## Screening crystals of space group Fm-3m for a target formation energy

There are 11 crystals of space group Fm-3m to choose from. The aim is a formation energy of −0.861 eV/atom, within 0.100 eV/atom. Candidates are calculated one after the other with PBEsol in VASP.

The table below lists the mean atomic mass of each candidate. These values are already known.

| candidate | mean atomic mass (u) |
|---|---|
| Ca2FeTeO6 | 35.96 |
| KLiTa2O6 | 50.39 |
| Cs2CdPbBr6 | 106.49 |
| K3BiCl6 | 53.90 |
| Ba6BiAsN2 | 113.59 |
| Ca2TiMnO6 | 27.90 |
| Pt7Sb | 185.92 |
| K2CaMgF6 | 25.66 |
| K3GaF6 | 30.10 |
| Ba2ScTaO6 | 59.66 |
| GeAsO3 | 39.11 |

Earlier results for crystals of space group Fm-3m show a pattern. Those with a higher mean atomic mass mostly have a higher formation energy. This guides our choice among them.

The first crystal tried is Cs2CdPbBr6. The result is −1.393 eV/atom. This is below the target. A higher mean atomic mass should help. Ba6BiAsN2 has a mean atomic mass of 113.59 u, and its result is −0.827 eV/atom. The value for Ba6BiAsN2 is −0.827 eV/atom. This meets the target of −0.861 eV/atom.